## WMoO6 (Fm-3m): biaxial strain in the (001) plane required for a target density

The task is to find the biaxial strain in the (001) plane that brings the density of WMoO6 (Fm-3m) to 5.761 g/cm³, within 0.020 g/cm³, with r2SCAN calculations in VASP. Calculations are available only at -2.4, -1.2, 0, +1.2 and +2.4 %.

The initial run at 0 % yields 5.683 g/cm³.

It is known that stretching a crystal usually lowers its density. As the current value is too low, the next run uses -1.2 % and gives 5.803 g/cm³.

The search ends without a match. The settings -1.2 % and 0 % are neighbours whose results bracket the target of 5.761 g/cm³, though both miss the tolerance. The closest result is that of -1.2 %, at 5.803 g/cm³, and a linear estimate puts the target at about -0.8 %.